### Finding the pressure that gives GaInSe2 (R3m) a chosen lattice parameter a

At what pressure does the lattice parameter a of GaInSe2 (R3m) come to 3.864 Å, give or take 0.008 Å? This search answers the question with rVV10 calculations run in the unnamed code. Runs are available at 0, 2, 4 and 6 GPa and at no other settings.

We begin at 6 GPa and obtain 3.826 Å. The value obtained so far is too low. Since pressure usually shortens the lattice parameters, the next run uses 2 GPa, which gives 3.920 Å.

From the last two results, a linear estimate places the target at roughly 4.4 GPa. The run at 4 GPa, the nearest available setting, yields 3.869 Å. That is within the tolerance, and the search stops here, after three runs in total.